### Search among crystals that contain molybdenum for a target formation energy

PBEsol calculations in Quantum ESPRESSO are run one candidate at a time to find which of 15 crystals that contain molybdenum has a formation energy of −2.07 eV/atom, within 0.10 eV/atom. For every candidate, the mean atomic mass is known in advance:

```
candidate,mean atomic mass (u)
Ti2MoSi4Ge2 (C222),49.92
ZrMoO4 (P2_1),41.86
IrMoSi (half-Heusler),105.42
NbMoN (P3m1),67.62
WMo2N3 (P6_3/mmc),69.63
ReWMoO9 (P2/m),50.83
CoNi2Mo (Pmmm),68.07
TaW2Mo (Cmm2),161.15
WMo2O9 (P-3m1),43.31
TaW2Mo (C2/c),161.15
TiCr3Mo4N8 (P3m1),43.73
TaMoO4 (P-42_1m),56.82
WMoC2 (P3m1),75.95
AlMo3C2 (P6_3/mmc),56.48
CoMoGe2 (P2_1),75.04
```

Guiding the choice here is a trend from earlier results for crystals that contain molybdenum, in which a higher mean atomic mass mostly comes with a higher formation energy.

1. The search begins with TiCr3Mo4N8, which gives −0.78 eV/atom.
2. Too high. Next comes ZrMoO4, whose mean atomic mass is lower at 41.86 u, and it gives −2.59 eV/atom.
3. Too low. Next comes WMo2O9, whose mean atomic mass is higher at 43.31 u, and it gives −2.00 eV/atom.

With the target of −2.07 eV/atom met within the tolerance, this crystal is the one that was looked for.